The formation energy of crystals that contain indium and how to select by it

In this exercise we search among 14 crystals that contain indium for one whose formation energy is −1.390 eV/atom within 0.060 eV/atom. Each candidate is calculated in turn with optB88-vdW in SIESTA. From earlier calculations we have the mean nearest-neighbour distance for each candidate. These values are shown below.

```
candidate    structure  mean nearest-neighbour distance (Å)
AlGaIn4N6         P3m1                                 2.06
GaInP2           P-4m2                                 2.46
In3Ag2Sn          C2/m                                 3.09
NaMn2InSe4       I-42m                                 2.58
Ga2In4TeSe5         Cm                                 2.65
LiInH2F2           R3m                                 1.93
Al2InN3          P-3m1                                 2.13
ZnIn4CdO8        F-43m                                 2.16
In7Sb3P4           R3m                                 2.67
Ga2In2As3P         R3m                                 2.54
In3Ni3Sn2         Pmm2                                 2.55
In2SbP            P3m1                                 2.68
AlGaIn4As6        P3m1                                 2.59
GaIn3N4           P3m1                                 2.11
```

Among crystals that contain indium, earlier results show that a larger mean nearest-neighbour distance mostly goes with a higher formation energy. This trend helps us decide which candidate to try next.

The search opens with Ga2In2As3P, whose formation energy is −0.277 eV/atom. This is too high, so we turn to a crystal with a smaller mean nearest-neighbour distance: AlGaIn4N6, whose mean nearest-neighbour distance is 2.06 Å. It gives −0.438 eV/atom. The value lies above the target, so the next candidate should have a smaller mean nearest-neighbour distance. We take LiInH2F2, with 1.93 Å, and obtain −1.366 eV/atom. This crystal is therefore the one we were looking for.